Selecting from crystals that contain antimony by effective electron mass

This entry records a search among 9 crystals that contain antimony for one with an effective electron mass of 0.325 mₑ, within 0.030 mₑ. Candidates are calculated one after another with r2SCAN, using VASP. These calculations start from structures that had already been relaxed with PBEsol.

Each candidate's band gap is already known from earlier work and is given in the table below.

```
candidate          band gap (eV)
Ca4SbPO (Cmcm)              1.38
AlGa2Sb2As (P3m1)           0.64
Cs3Sb2Cl9 (P321)            2.45
Al2SbAs (P-4m2)             1.07
K3Sb2Cl9 (P321)             2.63
AlIn2Sb2P (I-4m2)           0.66
BSbO4 (I4_1/amd)            2.15
LiSbSeO (R3m)               1.56
PbSbAsO6 (P-31c)            2.47
```

The choice is guided by earlier results for crystals that contain antimony: in these, the effective electron mass is mostly larger where the band gap is larger.

First, Al2SbAs is calculated: 0.187 mₑ.

The result falls short of the target, so a crystal with a larger band gap is needed. Ca4SbPO, with 1.38 eV, gives 0.277 mₑ.

Drawing a straight line through the two latest results gives a band gap of about 1.55 eV. LiSbSeO, with 1.56 eV, is the nearest of those remaining and gives 0.408 mₑ.

The search ended without a match. Going by the results so far and the rule that guided the search, the wanted crystal should have a band gap between 1.38 eV and 1.56 eV, but none of the untried candidates falls within that range. The closest result was that of Ca4SbPO, at 0.277 mₑ.